Out of 14 crystals that contain zinc, we want the one with a band gap of 3.897 eV, give or take 0.200 eV. Each candidate gets its own HSE06 run in the unnamed plane-wave code.

We already know the formation energy of each candidate from earlier calculations. Here they are.

```
candidate       structure  formation energy (eV/atom)
Sc3ZnO              Pm-3m                       -1.45
ZnCu2SnSe2S2         Fmm2                       -0.55
BaZnO2               Cmcm                       -2.09
ZnInAsTe              R3m                       -0.48
Zn2SiSnP4             I-4                       -0.32
ZnN           zinc blende                        0.90
BaSrZn2O4            Amm2                       -2.11
MgZn2P2             P-3m1                       -0.47
ZnGaCuSe3              Cm                       -0.70
MgZn2Hg2Te5         I-4m2                       -0.55
HfZn3Ga3             R-3m                       -0.21
MnZnF6              Fm-3m                       -2.45
HfZn3Al3             R-3m                       -0.17
CaZnTe2             P-31m                       -0.96
```

In crystals that contain zinc, earlier results link the two the other way round. A higher formation energy mostly means a smaller band gap. We let that steer the choice.

1. Let's begin with Sc3ZnO. We get 0.000 eV.
2. The value is too low, so we move to a lower formation energy. We take MnZnF6 (-2.45 eV/atom) and get 4.548 eV.
3. Draw a straight line through the last two results. Target at a formation energy of about -2.31 eV/atom. So we take BaSrZn2O4, whose formation energy is -2.11 eV/atom. That gives 3.811 eV.

Good. This is the crystal we wanted.